Identifying a crystal with a given maximum zone-centre phonon frequency without LO shift among crystals of four elements

We search 11 crystals of four elements for one with a maximum zone-centre phonon frequency without LO shift of 191 cm⁻¹ within 20 cm⁻¹, calculating maximum zone-centre phonon frequency without LO shift with optB88-vdW in SIESTA 5.4.2 for one candidate at a time.

The mean atomic mass of each candidate is known beforehand and listed below.

| candidate | mean atomic mass (u) |
|---|---|
| Ba2TiPbO6 (Fm-3m) | 62.6 |
| LiMgAgSn (F-43m) | 64.5 |
| LiMgAuSn (F-43m) | 86.7 |
| CoCuAgSn (Pmmm) | 87.3 |
| La2MgCdAg4 (P4/mmm) | 105.8 |
| BaSrHf2O6 (Fm-3m) | 67.8 |
| BaSrZr2O6 (Fm-3m) | 50.3 |
| Zn6Te2Se3S (P3m1) | 76.4 |
| CdHgSeS (R3m) | 106.0 |
| AlGa2SbAs2 (I-4m2) | 73.0 |
| ScSbTeSe2 (R3m) | 90.5 |

Earlier results for crystals of four elements show that a higher mean atomic mass mostly accompanies a lower maximum zone-centre phonon frequency without LO shift. This trend guides the choice of candidates.

1. For LiMgAuSn, the first candidate, the calculated maximum zone-centre phonon frequency without LO shift is 328 cm⁻¹.
2. This is above the target, so the next candidate has a higher mean atomic mass: ScSbTeSe2, with a mean atomic mass of 90.5 u. It gives 245 cm⁻¹.
3. The next candidate, La2MgCdAg4, has a higher mean atomic mass of 105.8 u, chosen because the last result was too high. Its result is 185 cm⁻¹.

With this result, the crystal matching the target of 191 cm⁻¹ is found.